At which pressure does the band gap of Cs2O (R-3m) reach 1.531 eV, within 0.060 eV? We answer this with PBE calculations in Elk. Structures used here come from earlier relaxations with r2SCAN. Runs are possible only at 0, 2, 4 and 6 GPa, so the answer is limited to these settings.

A first run at 0 GPa yields 0.978 eV. Run one was made at the edge of the available settings. Its value was too low, which leaves settings on one side only. Setting 4 GPa comes next and gives 1.836 eV. A straight line through the last two runs reaches the target at about 2.6 GPa. The nearest available setting is 2 GPa, which gives 1.525 eV. The result is close enough to 1.531 eV, and no further runs are needed.